Here the question is at what biaxial strain in the (0001) plane the basal-plane lattice thermal conductivity at 300 K of LiCoO2 (R-3m) comes to 42.5 W/(m K) within 0.9 W/(m K), and it is answered by PET-OMAD-S calculations run in UPET 0.3.1. At -1.5, -0.75, 0, +0.75 and +1.5 %, and at no other setting, runs could be performed.

At +0.75 %, the initial value is 33.3 W/(m K). With the result too low and no direction yet known, a second calculation at +1.5 % gives 28.7 W/(m K). A linear estimate from the last two points puts the target near −0.75 %, so the next run is at −0.75 %, the closest available setting. It yields 42.3 W/(m K). The result meets the target of 42.5 W/(m K) within the tolerance, which ends the search.

In the table that follows, each run mentioned above appears in the order in which it was performed.

| strain (%) | basal-plane lattice thermal conductivity at 300 K (W/(m K)) |
|---|---|
| 0.75 | 33.3 |
| 1.5 | 28.7 |
| −0.75 | 42.3 |